**Finding the pressure at which Cs2IF (R-3m) reaches a chosen density**

This section shows how the pressure needed for a density of 4.836 g/cm³ in Cs2IF (R-3m) can be found by calculation. We accept a deviation of 0.060 g/cm³ and use PBE in VASP. Only the settings 0, 1.5, 3, 4.5 and 6 GPa are available for the calculations.

A first calculation is made at 0 GPa. The result is 4.083 g/cm³.

The value so far is too low. We know that pressure raises the density, so the next setting to try is 3 GPa. It gives 4.807 g/cm³.

Since this value is close enough to the target of 4.836 g/cm³, the search is complete. It took two runs.